Crystals of space group C2/m with a target maximum zone-centre phonon frequency without LO shift: a computational search

We search 13 crystals of space group C2/m for a maximum zone-centre phonon frequency without LO shift of 209 cm⁻¹, allowing a tolerance of 20 cm⁻¹. Each candidate is treated individually with UPET 0.3.1 at the PET-OMat-S level.

For each candidate, the mean nearest-neighbour distance has been determined in earlier calculations. These values are collected below.

| candidate | mean nearest-neighbour distance (Å) |
|---|---|
| Ni2Ag3 | 2.568 |
| Cu3Au2 | 2.635 |
| Ni3Cu5Pt2 | 2.553 |
| CoNi6 | 2.470 |
| CsYMg8 | 3.177 |
| ZrHfV4N6 | 2.067 |
| RbKLu2S4 | 2.844 |
| Ta2NbC3 | 2.225 |
| MnFe2Co2 | 2.448 |
| Sc2AlN3 | 2.139 |
| Zn6Se5S | 2.609 |
| Nb2W3Mo2 | 2.765 |
| Al2NiAg | 2.557 |

The choice of the next candidate is informed by earlier results for crystals of space group C2/m, in which the maximum zone-centre phonon frequency without LO shift tends to be lower where the mean nearest-neighbour distance is larger.

We begin with Ni2Ag3, for which the maximum zone-centre phonon frequency without LO shift comes out as 236 cm⁻¹. This result is too high, so a crystal with a larger mean nearest-neighbour distance is chosen next: Zn6Se5S, with a mean nearest-neighbour distance of 2.609 Å. It gives 199 cm⁻¹. Accordingly, this is the crystal in question, and the search ends here.